At which share of Ti replaced by Ge does the lattice parameter c of TiO2 (P6_3/mmc) come to 9.43 Å? The tolerance is 0.02 Å. To answer this, I ran PBEsol calculations in VASP 6.6.1. We were limited to runs at 0, 25, 50, 75 and 100 %.

The first calculation is at 25 %. The result is 9.54 Å.

This is too high. One result is not enough to tell which way to change the setting. I therefore tried 50 %, which gives 9.42 Å.

This result is within the tolerance of the target. The search ends here.

An interpolation between the runs gives about 47.9 % for exactly 9.43 Å.